Task: find the biaxial strain in the (0001) plane at which the mean nearest-neighbour distance of Hf3TiN4 (R-3m) reaches 2.223 Å, within 0.001 Å. Calculations with PBEsol in VASP answer this. The available settings are limited to 0, +1, +2 and +3 %. No other values can be run.

Starting at 0 % gives 2.206 Å.

Stretching a crystal usually moves its atoms apart. As the value is too low, +2 % is the next setting to try. It gives 2.223 Å.

The result lies within the tolerance, and no further runs are needed.